### Finding the strain along [001] under uniaxial stress at which TaPb2AsO6 (Amm2) reaches a wanted transverse strain

Using UPET with PET-OMAD-S, we search for the strain along [001] under uniaxial stress at which the transverse strain of TaPb2AsO6 (Amm2) equals -0.10 %, allowing 0.02 %. Runs can be performed at -2, -1, +1 and +2 %, but not at any intermediate setting.

Starting at +2 %, we obtain -0.19 %.
The value we have is too low, and a crystal that is stretched in one direction usually shrinks across it. This places the next run at +1 %, which returns -0.10 %.
That result meets the target of -0.10 % within the tolerance, and we stop after two runs.